Among 9 crystals of four elements, we want one with a maximum zone-centre phonon frequency without LO shift of 873.73 cm⁻¹, accepting a deviation of up to 20.00 cm⁻¹. The candidates are run one by one with SevenNet-l3i5 in SevenNet. Previous calculations supply the mean nearest-neighbour distance of each candidate. They are summarised in the following table.

```
candidate           mean nearest-neighbour distance (Å)
Ca2ZrNbO6 (I4/m)                                   2.14
Mg4TiSiO8 (P3m1)                                   1.83
Sr2ZrSnO6 (Pmna)                                   2.18
YSc2AlO6 (P-6m2)                                   2.03
CoPd2RuGe2 (P-6m2)                                 2.52
LiScRu2O6 (I-42m)                                  2.03
Hf2V2SiGe (P4mm)                                   2.62
Zr2SnPbO6 (P4/mmm)                                 2.27
RbLaTi2O6 (P4/mmm)                                 2.13
```

Within crystals of four elements, earlier results link a larger mean nearest-neighbour distance to a lower maximum zone-centre phonon frequency without LO shift in most cases. This relation shapes the choice of candidates. A first run for CoPd2RuGe2 yields 249.40 cm⁻¹. The result is below the target, which points to a crystal with a smaller mean nearest-neighbour distance. Next is Mg4TiSiO8 (1.83 Å), giving 887.70 cm⁻¹. With this value inside the tolerance, the search is complete and this crystal is the answer.